# Identifying a crystal with a chosen Young's modulus among crystals with the cubic Laves structure

Using PET-OMAD-S in UPET, we calculate the Young's modulus of 9 crystals with the cubic Laves structure in sequence until one reaches 90 GPa within 4 GPa.

The table lists the mean nearest-neighbour distance for every candidate, taken from previous calculations.

```
candidate  mean nearest-neighbour distance (Å)
LuNi2                                   2.6105
CaIr2                                   2.7982
YAl2                                    2.9163
YRh2                                    2.7812
LaAl2                                   3.0013
MgW2                                    2.8098
ScAl2                                   2.8140
BaPt2                                   2.9572
CaAl2                                   2.9706
```

For crystals with the cubic Laves structure, a lower Young's modulus has mostly been found together with a larger mean nearest-neighbour distance, and the selection relies on this.

The search begins with BaPt2. Its calculated Young's modulus is 117 GPa.

The value is too high. Next comes LaAl2, with a larger mean nearest-neighbour distance of 3.0013 Å, giving 81 GPa.

A straight line through the last two results puts the target at a mean nearest-neighbour distance of about 2.9903 Å. Of the remaining candidates, CaAl2 comes nearest (2.9706 Å) and gives 89 GPa.

No further candidates need to be examined, since this crystal meets the tolerance.